I want to know at which biaxial strain in the (001) plane the volume per atom of NiPt3Si2Ge2 (Pm) reaches 14.60 Å³, within 0.04 Å³. I answer this with PBEsol calculations in VASP 6.6.1. The available runs cover -3, -1.5, 0, +1.5 and +3 % and nothing in between.

I start at -3 % and get 14.41 Å³.
At this point the value was too low, and it is known that stretching a crystal usually gives it more volume. Following that, I tried 0 %, which gave 14.79 Å³.
A straight line through the last two runs reaches the target at about -1.5 %. The nearest setting available is -1.5 %, which gives 14.59 Å³.
That is within the tolerance, so I ended the search here after three runs.